### Matching a target band gap in Al3SbAs2 (P3m1) by varying the biaxial strain in the (10-10) plane

The band gap of Al3SbAs2 (P3m1) is to be brought to 1.278 eV, within 0.009 eV. The required biaxial strain in the (10-10) plane is found by runs with HSE06, done in VASP 6.6.1. Relaxation of the structures was done beforehand, with r2SCAN. The runs are limited to 0, +0.5, +1 and +1.5 %.

First, 0 % is tried. It gives 1.450 eV. Too high a value was returned by the first run. That run had been made at an extreme setting. For this reason the remaining candidates all lie on one side, and +0.5 % is taken next. The result is 1.395 eV.

A straight line through the last two runs reaches the target at about +1.56 %. The nearest available setting is +1.5 %. It gives 1.278 eV. At +1.5 %, 1.278 eV is obtained. This meets the target of 1.278 eV. In all, three runs were made.